The aim is a density of 5.833 g/cm³ for MgZn2O3 (P-3m1), within 0.020 g/cm³, and the pressure needed for it is determined by calculation (PBE, the unnamed code). For this question, results can be obtained at 0, 3, 6, 9 and 12 GPa only.

A first run was made at 0 GPa, giving 5.635 g/cm³.

Because pressure raises the density, a value that is too low indicates on which side the next setting should lie. The run is therefore made with 3 GPa. It gives 5.738 g/cm³.

The linear estimate based on the last two runs is about 5.8 GPa. Since 6 GPa is the nearest available setting, it was chosen, giving 5.835 g/cm³.

The result lies within the tolerance of the target, and no further runs are made. In total, three runs were required.

All runs described above are listed below in the order in which they were carried out.

\begin{tabular}{lr}
\hline
pressure (GPa) & density (g/cm³) \\
\hline
0 & 5.635 \\
3 & 5.738 \\
6 & 5.835 \\
\hline
\end{tabular}